In this example we search for a value of the biaxial strain in the (0001) plane. At that value, the mean nearest-neighbour distance of Zn6Te3SeS2 (P31m) should be 2.4261 Å, give or take 0.0010 Å. We use PBEsol in the unnamed code for every run. Only the following settings can be chosen for a run: -1.6, -0.8, 0, +0.8 and +1.6 %.

The first run is at 0 %. It gives 2.4184 Å.
The current value is too low. Here the physics helps, since stretching a crystal usually moves its atoms apart. The next setting is therefore +1.6 %. It gives 2.4328 Å.
Let us use a straight line through the last two results. It suggests about +0.86 %. The closest setting we can run is +0.8 %. The result there is 2.4256 Å.
This value lies within the tolerance. The search ends after three runs.